# Adjusting the biaxial strain in the (10-10) plane to reach a wanted mean nearest-neighbour distance in LiPd (WC type)

Problem: at which biaxial strain in the (10-10) plane does the mean nearest-neighbour distance of LiPd (WC type) reach 2.628 Å, within 0.004 Å? We answer this with calculations using PBEsol in VASP. The allowed settings are -1.5, 0, +1.5 and +3 %, and no others.

At 0 %, the calculation gives 2.607 Å.
We have a value that is too low. It is known that stretching a crystal usually moves its atoms apart. That points the search toward +3 %. With +3 % we obtain 2.647 Å.
A linear estimate from the last two runs gives about +1.6 %. The nearest setting we can use is +1.5 %. There the value is 2.627 Å.
That completes the search. The answer is +1.5 %, with a value of 2.627 Å, after three runs.